Calculations with PBEsol in Quantum ESPRESSO are used to find the shear strain between [001] and [100] at which the mean nearest-neighbour distance of Pd2SiGe (Pmc2_1) comes to 2.446 Å, within 0.001 Å. The choice of setting is confined to 0, +1.8, +3.6 and +5.4 %, as runs cannot be performed anywhere else.

A first run was made at 0 %, giving 2.453 Å. The first run used an extreme setting and gave too high a value. The search can therefore proceed in one direction only, and +1.8 % is selected next. The result is 2.452 Å. The direction of the last step was correct, but it did not go far enough. At +5.4 %, further on, 2.440 Å was obtained. A linear estimate from the last two runs places the target near +3.6 %. The closest available setting is +3.6 %, where 2.446 Å was obtained. As the target is reached within the tolerance, the search is stopped. Four runs were made in all.